## BeO (P4_2/mnm): strain along [110] under uniaxial stress required for a given maximum zone-centre phonon frequency without LO shift

Problem: at which strain along [110] under uniaxial stress does the maximum zone-centre phonon frequency without LO shift of BeO (P4_2/mnm) reach 993.49 cm⁻¹, within 0.50 cm⁻¹? Calculations with r2SCAN in the unnamed plane-wave code answer this. Admissible settings: -2, -1, 0, +1 and +2 %. No intermediate values can be computed.

A first calculation at 0 % returns 996.33 cm⁻¹. The value is too high, and the direction is not yet known. A second run at +2 % gives 991.74 cm⁻¹. Fitting a straight line to the last two runs gives roughly +1.2 %. The closest setting is +1 %, where the value is 993.75 cm⁻¹. The result lies within the tolerance, and the search stops here, after three runs.